Finding the share of Se replaced by S that gives InSe (R3m) a chosen mean nearest-neighbour distance

I want to find the share of Se replaced by S at which InSe (R3m) has a mean nearest-neighbour distance of 2.56 Å, within 0.01 Å. For this I use r2SCAN+rVV10 in the unnamed plane-wave code. The runs I have available cover 0, 25, 50, 75 and 100 % and nothing in between.

To start, I take 100 % and get 2.52 Å. My first run used a setting at one end of the range, and the value came out too low. That leaves settings on one side only, so I try 75 % next, which gives 2.55 Å. This is close enough to the target of 2.56 Å, and the search ends after two runs.